At which biaxial strain in the (001) plane does TiAl (P4/mmm) have a Drude plasma energy of 4.971 eV, within 0.010 eV? To be answered by r2SCAN calculations in the unnamed plane-wave code. Runs are available only at -1.5, 0, +1.5 and +3 %.

Initial setting 0 %, result 5.009 eV.

To see which way to go from a value that is too high, run at +1.5 %. It gives 4.951 eV. The two neighbouring settings 0 % and +1.5 % bracket the target of 4.971 eV, yet both results are outside the tolerance, so the search stops here. Nearest result: 4.951 eV, for +1.5 %. Linear estimate of where the target would be reached: +1.0 %.